Search over strain along [100] under uniaxial stress for a wanted volume per atom of ZrTi2NbSi8 (Pm)

At which strain along [100] under uniaxial stress would the volume per atom of ZrTi2NbSi8 (Pm) come to 14.887 Å³, within 0.010 Å³? This was determined by r2SCAN calculations in VASP 6.6.1. The workflow allowed runs at -2, -1, 0, +1 and +2 % and at no other settings.

The first run, at 0 %, gave 15.017 Å³. At this point the result was too high. It is known that stretching a crystal usually gives it more volume. The search therefore moved to −2 %, which gave 14.885 Å³. The tolerance was met at this point, and the search ended. Interpolating between the runs, exactly 14.887 Å³ would have been reached at about −1.97 %.